### Finding the biaxial strain in the (010) plane that gives Mg5ZnO6 (C2/m) a target density

The task is to find the biaxial strain in the (010) plane that gives Mg5ZnO6 (C2/m) a density of 4.00 g/cm³, to within 0.01 g/cm³. The runs use PBE in VASP. Calculations are available only at the following settings: -1.5, -0.75, 0, +0.75 and +1.5 %.

A first calculation at +1.5 % yields 3.95 g/cm³. So far the result is too low. It is known that stretching a crystal usually lowers its density. The search therefore continues with 0 % and obtains 4.04 g/cm³. The last two runs, joined by a straight line, point to about +0.67 %. The run at +0.75 %, the nearest setting, gives 4.00 g/cm³. The result is close enough to the target of 4.00 g/cm³, and the search stops here.